For Si (diamond), the share of Si replaced by Ge is varied until the transverse speed of sound comes to 3.34 km/s within 0.08 km/s, with each run calculated by PET-OMat-S in UPET. We can run the calculations at 0, 25, 62.5, 75 and 100 %, and at no other settings.

The search begins at 25 %, which gives 4.32 km/s. The result lies above the target. To find out which way to move, a second run is made at 62.5 %, giving 3.50 km/s. Next, 75 % is chosen as the setting nearest to 70 %, where a straight line through the last two runs meets the target. It gives 3.29 km/s. With this result inside the tolerance, no further runs are needed.